**Searching among crystals that contain lead for a wanted volume per atom**

Which of 12 crystals that contain lead has a volume per atom of 14.16 Å³, within 0.70 Å³? We calculate the volume per atom with MACE-MPA-0 in MACE, one candidate at a time. Each candidate's mean atomic mass is known in advance and appears in the table.

| candidate | structure | mean atomic mass (u) |
|---|---|---|
| LaSn2PbO6 | R32 | 67.95 |
| CdPb2Te3 | P-3m1 | 151.60 |
| KLi3PbO4 | P-1 | 36.79 |
| SnPb4Se2S3 | I4/mmm | 120.16 |
| TlCuPb2O5 | P4/mmm | 84.70 |
| CaZrTiPbO6 | F-43m | 48.24 |
| ZnPb2N2 | I4/mmm | 101.56 |
| CaRu2PbO6 | R3m | 54.54 |
| ZrPbBi2O6 | R32 | 81.24 |
| Au2Pb | cubic Laves | 200.38 |
| CdPbTe2O6 | Pm | 67.08 |
| ZnPb2S3 | P3m1 | 95.99 |

Earlier results tell us something helpful about crystals that contain lead: those with a higher mean atomic mass mostly have a larger volume per atom. We let this guide the search.

We start with CdPb2Te3. The calculation gives 33.02 Å³. We are above the target, so we go to KLi3PbO4, whose mean atomic mass of 36.79 u is lower. This gives 12.92 Å³. From a linear estimate through the last two points, the target lay near a mean atomic mass of 43.87 u. The nearest candidate left was CaZrTiPbO6, with 48.24 u. Its result was 13.36 Å³. If the mean atomic mass and the result were linked by a straight line, the target would sit at about 69.06 u. We choose LaSn2PbO6, whose mean atomic mass of 67.95 u is closest, and get 14.61 Å³. This crystal matches the target closely enough, and the search is complete.